Calculations with VASP 6.6.1 at the PBEsol level are used to find the pressure at which Zn5SeS4 (R3m) has a mean nearest-neighbour distance of 2.257 Å ± 0.008 Å. Calculations are available only at 0, 3, 6 and 12 GPa.

A first calculation at 0 GPa gives 2.330 Å. 6 GPa is chosen next. The value so far is too high, and pressure usually brings the atoms closer together. The run with 6 GPa gives 2.279 Å.

Continuing in the same direction, the run at 12 GPa gives 2.240 Å. Result: no setting within the tolerance. Neighbouring settings 6 GPa and 12 GPa give values on either side of 2.257 Å. The nearer one is 12 GPa, at 2.240 Å. Interpolating linearly, 2.257 Å would be reached at about 9.4 GPa.